# Matching a required formation energy within crystals of space group Cmmm

We calculate the formation energy of 15 crystals of space group Cmmm one by one with PBEsol in VASP 6.6.1 until one lands within 0.08 eV/atom of -1.29 eV/atom. The table below lists the mean nearest-neighbour distance of each candidate from earlier calculations.

| candidate | mean nearest-neighbour distance (Å) |
|---|---|
| Al3NiRu2 | 2.5204 |
| AlMo | 2.6773 |
| NbFeO4 | 1.9807 |
| NbCrS4 | 2.3262 |
| VCdO3 | 1.8845 |
| CoRh3 | 2.5315 |
| YGa7N8 | 2.0798 |
| LaNbO4 | 2.0444 |
| Al6Cu2Ru | 2.4964 |
| ZrNiH2 | 1.9478 |
| Fe5Co4Ni | 2.4152 |
| MnFe2Ni9 | 2.4557 |
| Sb2O5 | 1.9451 |
| GaIn3Se4 | 2.8641 |
| MoTe2O9 | 1.8998 |

The choice draws on earlier results for crystals of space group Cmmm: where the mean nearest-neighbour distance is larger, the formation energy is mostly higher as well.

Starting with NbCrS4, we obtain -0.74 eV/atom. The result exceeds the target. We move to a smaller mean nearest-neighbour distance and take YGa7N8 (2.0798 Å), which yields -0.37 eV/atom. The value for YGa7N8 goes the wrong way despite its mean nearest-neighbour distance. The rule of thumb has limits, and the search carries on. To bring the value down, we pick a crystal with a smaller mean nearest-neighbour distance, VCdO3 at 1.8845 Å. It gives -1.59 eV/atom. Fitting a straight line to the last two points gives a mean nearest-neighbour distance of roughly 1.9325 Å. Of the remaining crystals, Sb2O5 comes closest at 1.9451 Å. It yields -1.27 eV/atom. This crystal meets the target of -1.29 eV/atom, so the search ends after four runs.